# Choosing the strain along [010] under uniaxial stress to tune the transverse strain of Si3Sn2C5 (Cm)

Question: which strain along [010] under uniaxial stress gives Si3Sn2C5 (Cm) a transverse strain of 0.295 %, to within 0.040 %? Runs with GPAW 26.7.0 at the PBE level settle it. No setting other than -2.4, -1.2, +1.2 and +2.4 % can be run.

The first run, at +2.4 %, gives -0.434 %. With the value too low and given that a crystal that is stretched in one direction usually shrinks across it, the search continues at -1.2 %: 0.212 %. Continuing in the same direction to -2.4 % gives 0.421 %, since the last step was not enough. No setting meets the target. -2.4 % and -1.2 % are neighbouring settings whose results bracket 0.295 %, but neither is within tolerance. The closest is -1.2 %, with 0.212 %, and a straight line between the two reaches the target at about -1.7 %.